PBE calculations in GPAW are used to find the pressure at which HfTi2TaSi4 (Pmm2) has a lattice parameter a of 3.641 Å, to within 0.004 Å. The available settings are 0, 3, 6 and 9 GPa, and no runs can be made at other values.

Run 1 at 9 GPa yields 3.614 Å. The last result is too low, and pressure usually shortens the lattice parameters. The next run therefore uses 3 GPa and gives 3.653 Å. From a linear estimate, the target lies at about 4.8 GPa. Running the nearest setting, 6 GPa: 3.632 Å. The search ends without a match. 3 GPa and 6 GPa are neighbours among the available settings, and their results bracket 3.641 Å without either falling within the tolerance. Closest is 6 GPa, with 3.632 Å. Linear interpolation puts the target at about 4.7 GPa.